This part concerns C (P6_3/mmc). Using PBEsol calculations in GPAW, I search for the biaxial strain in the (0001) plane at which its band gap is 2.795 eV, give or take 0.020 eV. For this question I am limited to the settings -2, -1, 0, +1 and +2 %, and I cannot place runs between them.

My first calculation was at 0 %. The result is 3.031 eV.

The value is too high so far. With only one point the direction is unknown, so next I calculated at -2 % and got 2.792 eV.

This meets the target within the tolerance, so I concluded the search after two runs.